One at a time, 9 crystals of space group P-3m1 that contain germanium are examined with LDA in CP2K to find a crystal whose elastic constant C11 comes to 172.0 GPa, within 2.0 GPa.

Each candidate's mean nearest-neighbour distance is known from earlier work of this kind and is shown in the following table.

```
candidate    mean nearest-neighbour distance (Å)
SiGe                                      2.3649
GeBi2Sb2Te7                               3.0223
Al2Ge2S5                                  2.4763
Al2Ge2Te5                                 2.8150
Sc2Ge2Se5                                 2.6700
GeSnTe4                                   2.9533
GeSeS                                     2.4670
Al2Ge2Se5                                 2.6110
Ge2Sb2Se5                                 2.7672
```

For crystals of space group P-3m1 that contain germanium, earlier work suggests a general tendency: where the mean nearest-neighbour distance is larger, the elastic constant C11 is mostly lower. The search makes use of this.

1. For Al2Ge2S5, the first crystal examined, the result is 113.4 GPa.
2. The result falls short of the target, and the search turns to a smaller mean nearest-neighbour distance. The choice is SiGe, at 2.3649 Å, which yields 172.9 GPa.

This crystal fulfils the requirement, and no further candidates need to be examined.